**Finding a chosen elastic constant C13 among crystals of space group P-4m2**

Using SevenNet 0.13.0 with SevenNet-l3i5, the elastic constant C13 is calculated for one of 14 crystals of space group P-4m2 after another, until one comes within 6.0 GPa of 82.0 GPa.

Here are the candidates together with their mean nearest-neighbour distance, as found in earlier calculations.

| candidate | mean nearest-neighbour distance (Å) |
|---|---|
| Nb4Ni3P8 | 2.352 |
| Zn3Sn2PbP6 | 2.451 |
| Ga2SbAs | 2.557 |
| TiFeNi3Pd3 | 2.603 |
| SiGe2Pb | 2.527 |
| In2SbAs | 2.762 |
| Co3Ni3Ru2 | 2.521 |
| Si14GeSn | 2.389 |
| Zn4TeSeS2 | 2.439 |
| Ge3Pb | 2.579 |
| Fe3Pd3Pt2 | 2.674 |
| AlInAs2 | 2.547 |
| In3AgP2Te2 | 2.682 |
| Al2SbAs | 2.572 |

As a guide, earlier results show that crystals of space group P-4m2 with a larger mean nearest-neighbour distance mostly have a lower elastic constant C13.

Starting with In2SbAs, the calculation gives 32.9 GPa. That is below the target. Next comes Fe3Pd3Pt2, with a smaller mean nearest-neighbour distance of 2.674 Å, and it gives 106.0 GPa. A linear estimate from the last two results points to a mean nearest-neighbour distance of about 2.703 Å. In3AgP2Te2, at 2.682 Å, is the nearest of those left, and its result is 33.1 GPa. After three runs, the search ends without a match. The results so far and the rule that guided the search point to a mean nearest-neighbour distance between 2.674 Å and 2.682 Å, but none of the untried candidates falls in that range. The closest result was that of Fe3Pd3Pt2, at 106.0 GPa.